Which of the films that contain tellurium meets a target electron affinity

Among 12 films that contain tellurium, one with an electron affinity of 4.38 eV within 0.04 eV is the goal. We compute the electron affinity candidate by candidate with PBE in Quantum ESPRESSO 7.5.

Earlier calculations supply the band gap for all candidates, and the table below lists them.

| candidate | crystal structure | film | band gap (eV) |
|---|---|---|---|
| Sc2GeTe3Se(010) | Imm2 | 8.8 Å | 0.530 |
| ZnCd3HgTe5(11-20) | R3m | 4.6 Å | 1.795 |
| BiSb3Te4S2(010) | Cm | 6.3 Å | 0.212 |
| PbTe(001) | rock salt | 13.1 Å | 1.129 |
| Pb5TeS4(11-20) | R-3m | 8.6 Å | 1.312 |
| Ge2TeS(010) | Cm | 4.0 Å | 1.057 |
| Zn4CdTe2S3(11-20) | R3m | 8.3 Å | 1.690 |
| Al4TeC2S(11-20) | – | 7 Å, S at the surface | 1.088 |
| Mg2BeCd2Te5(11-20) | R3m | 9.0 Å | 1.931 |
| MnCdTe2(11-20) | P-3m1 | 4.2 Å | 0.445 |
| Pb5Te4Se(100) | C2/m | 13.2 Å | 0.899 |
| ZnBe3Te2S2(11-20) | R3m | 9.6 Å | 1.792 |

Earlier results indicate that, within films that contain tellurium, the electron affinity is mostly smaller where the band gap is larger. This trend guides the selection.

First in line is Zn4CdTe2S3(11-20), with a calculated electron affinity of 3.86 eV. The result falls short of the target. We turn to a crystal with a smaller band gap, Ge2TeS(010) with 1.057 eV, and obtain 3.94 eV. Too low, so we pick a crystal with a smaller band gap. The choice is MnCdTe2(11-20), at 0.445 eV, which gives 4.71 eV. A linear estimate calls for a band gap of about 0.707 eV. The nearest candidate still untried is Sc2GeTe3Se(010), at 0.530 eV, and its result is 4.10 eV. This search ends without success. Judging by the guiding rule and the results to date, the wanted crystal should show a band gap from 0.445 eV to 0.530 eV. The candidates not yet tried all lie outside that interval. The closest value comes from Sc2GeTe3Se(010): 4.10 eV.